# Screening crystals that contain gold for a chosen value of the elastic constant C33

Here the search runs over 12 crystals that contain gold, seeking an elastic constant C33 of 359 GPa within 8 GPa. We compute one candidate at a time, with MACE-MPA-0 in MACE 0.3.16.

The following table collects the mean nearest-neighbour distance of the candidates, as found in earlier calculations.

```
candidate            mean nearest-neighbour distance (Å)
Ca2AlAuO4 (P4/mmm)                                 2.163
In4CuAu (I422)                                     2.873
GaAuS2 (R-3m)                                      2.363
La2AgAu4Sn (R-3m)                                  3.083
NiAuPdSn (P3m1)                                    2.548
GaAuO2 (R-3m)                                      2.055
Ag3Au3Sn2 (P-6m2)                                  2.985
In2AgAuO4 (P-6m2)                                  2.129
AgAu2Sn3 (P-6m2)                                   2.865
In3Au2 (P-3m1)                                     2.866
Cu2Ag2Au3Sn2 (P3m1)                                2.770
AlAuS2 (P-3m1)                                     2.528
```

The choice is guided by what earlier results show for crystals that contain gold, namely that a larger mean nearest-neighbour distance mostly comes with a lower elastic constant C33.

For the first candidate, AgAu2Sn3, the calculation gives 102 GPa. The result lies below the target. We therefore move to GaAuO2, with a smaller mean nearest-neighbour distance of 2.055 Å, and obtain 359 GPa. Since the result lies within the tolerance, this is the crystal sought and no further candidates need checking.